Using WC in GPAW, candidates from 10 crystals of space group R32 are calculated one after another until one has a band gap of 5.9 eV, within 0.2 eV. Structures were relaxed beforehand with PBE. The mean atomic mass of each candidate is already known:

| candidate | mean atomic mass (u) |
|---|---|
| RbBe2BO3F2 | 22 |
| In5Sn | 115 |
| GeO2 | 35 |
| Ge5Sn | 80 |
| SiO2 | 20 |
| Zn5Sn | 74 |
| KLiNb2O6 | 33 |
| LaYAl2O6 | 38 |
| SnO2 | 50 |
| LaLuAl2O6 | 46 |

Earlier results for crystals of space group R32 show that those with a higher mean atomic mass mostly have a smaller band gap. This guides the choice here. First: KLiNb2O6, with a band gap of 1.8 eV. Too low, so next is SiO2, with its lower mean atomic mass (20 u). It comes out at 6.3 eV. A linear estimate gives a mean atomic mass of about 21 u. The closest remaining candidate is RbBe2BO3F2, at 22 u, with 6.0 eV. This is the crystal that was sought, and the search ends.